Target: a mean nearest-neighbour distance of 2.452 Å for NbMoSe2S2 (P3m1), within 0.001 Å, set by biaxial strain in the (0001) plane. Runs use PBE+D3(BJ) in VASP. The accessible settings are limited to -3.6, -2.4, -1.2 and 0 %.

Starting at 0 % gives 2.475 Å. Because stretching a crystal usually moves its atoms apart, a value that is too high calls for a move to -1.2 %. That setting gives 2.467 Å.

The last two runs, joined by a straight line, reach the target at about -3.5 %. The run at -3.6 %, the nearest setting, yields 2.452 Å. The target 2.452 Å is met within the tolerance, which ends the search after three runs.